Using PET-OMAD-S in UPET 0.3.1, runs at several settings of pressure are made until the volume per atom of SiPbS4 (I-4) lies within 0.3 Å³ of 23.3 Å³. The setting must be one of 0, 1.5, 3 and 6 GPa, as no other runs are possible.

The first run, at 3 GPa, gives 22.0 Å³. Next step: 1.5 GPa, chosen because the value is too low and pressure lowers the volume per atom. This run gives 23.3 Å³. Here the result meets the target of 23.3 Å³ within the tolerance, and the search is finished.